The aim is to find the biaxial strain in the (0001) plane giving ZrB2 (P6/mmm) a mean nearest-neighbour distance of 2.038 Å, accurate to 0.003 Å. Each run is a PBE calculation in VASP. We can run calculations at -3.6, -2.4, -1.2 and 0 % and at no other settings.

At −3.6 %, the first value obtained is 2.019 Å. The value so far is too low. Since stretching a crystal usually moves its atoms apart, the next run moves to −1.2 %, which gives 2.053 Å.

On a straight line through the two most recent points, the target would be met at about −2.3 %. The closest available setting, −2.4 %, gives 2.036 Å. The result lies within the tolerance, which ends the search after three runs.